Target: a minimum direct gap of 2.16 eV within 0.10 eV, among 12 films that contain zirconium. Each candidate was calculated individually with r2SCAN using VASP. Earlier calculations give the following values of the mean nearest-neighbour distance for the candidates.

| candidate | crystal structure | film | mean nearest-neighbour distance (Å) |
|---|---|---|---|
| SrZrO3(001) | Pnma | 11.5 Å | 2.1236 |
| ZrO2(100) | P4_2/nmc | 9.0 Å | 2.0610 |
| ZrS2(100) | Pca2_1 | 9.6 Å | 2.4675 |
| ZrBN2Cl(100) | I-4m2 | 7.8 Å | 1.7333 |
| Cs2ZrI6(111) | Fm-3m | 20.0 Å | 3.1485 |
| ZrHfSe4(010) | P2_1/m | 4.0 Å | 2.5331 |
| ZrGeO4(100) | Cmmm | 6.5 Å | 1.8852 |
| ZrHfS4(100) | I-4m2 | 7.6 Å | 2.4424 |
| SrZrO2(11-20) | R3m | 7.3 Å | 2.0993 |
| ZrSeS(110) | Imma | 10.7 Å | 2.5248 |
| Zr2HfS6(0001) | P-3m1 | 8.7 Å | 2.5655 |
| ZrSiO4(110) | I4_1/amd | 9.4 Å | 1.7154 |

For films that contain zirconium, earlier results indicate that the minimum direct gap tends to be smaller when the mean nearest-neighbour distance is larger. This was used to select the next candidate.

For ZrSeS(110), the first candidate, the calculated minimum direct gap is 0.88 eV.

The value lies below the target. SrZrO2(11-20), whose mean nearest-neighbour distance is smaller at 2.0993 Å, was calculated next and gives 0.20 eV.

The result for SrZrO2(11-20) moved away from the target, contrary to the rule of thumb, so the mean nearest-neighbour distance alone does not determine the outcome. The search was continued. Since the value falls short of the target, ZrSiO4(110) was taken next because of its smaller mean nearest-neighbour distance of 1.7154 Å. The result is 4.85 eV.

Linear estimate: a mean nearest-neighbour distance of about 1.9375 Å. Nearest remaining candidate: ZrGeO4(100), with 1.8852 Å. Result: 2.25 eV.

This crystal is the one sought, and the search ends after four runs.